We look among 10 crystals of space group P3m1 for one with a minimum direct gap of 3.307 eV, within 0.200 eV. The minimum direct gap is calculated with LDA in VASP, one candidate after another.

The table below lists the formation energy of each candidate, as known from earlier calculations.

| candidate | formation energy (eV/atom) |
|---|---|
| Zn2TeSe | −0.493 |
| Mg3ZnSe4 | −1.083 |
| BaAlGeH | −0.640 |
| Cd3Te2Se | −0.401 |
| La3ScO6 | −3.735 |
| Mg3Te2Se | −0.952 |
| HfSi3O8 | −3.185 |
| LuScO3 | −3.978 |
| YAlGaN3 | −1.176 |
| LaAlO3 | −3.150 |

The search is guided by a trend seen in earlier results for crystals of space group P3m1, namely that those with a higher formation energy mostly have a smaller minimum direct gap.

The search opens with Mg3Te2Se, which gives 1.796 eV.

The result lies below the target, and we therefore turn to a crystal with a lower formation energy: LaAlO3, whose formation energy is −3.150 eV/atom. It gives 2.793 eV.

This is too low, so the next candidate should have a lower formation energy. We take La3ScO6, with a formation energy of −3.735 eV/atom, and obtain 3.383 eV.

This is close enough to the target of 3.307 eV, so this is the crystal we set out to find.